## Matching a required effective hole mass within a set of crystals that contain arsenic

The task was to find which of 9 crystals that contain arsenic has an effective hole mass of 3.654 mₑ, within 0.030 mₑ. The effective hole mass was calculated for one candidate at a time with PBEsol in Quantum ESPRESSO. From earlier calculations, the minimum direct gap was available for every candidate:

```
candidate  structure  minimum direct gap (eV)
LiScAs2O7         C2                      3.7
Na3As2PI2       Fmm2                      1.1
Ga4SbAsP2        I-4                      0.7
MgSiAs2       Pna2_1                      1.5
Al4SbAs3        P3m1                      0.6
AlGa4As5         I-4                      0.6
AlGaSbAs         R3m                      0.4
Al4As3P           Cm                      1.7
CaMg2BiAs       P3m1                      0.5
```

Previous results for crystals that contain arsenic had shown that a larger minimum direct gap was mostly accompanied by a larger effective hole mass, and the next pick was based on this.

The first candidate was Ga4SbAsP2, with an effective hole mass of 0.143 mₑ. To bring the value up, a larger minimum direct gap was needed. LiScAs2O7, at 3.7 eV, was calculated and returned 3.658 mₑ. This crystal fulfilled the target, 3.654 mₑ, and the search ended after two runs.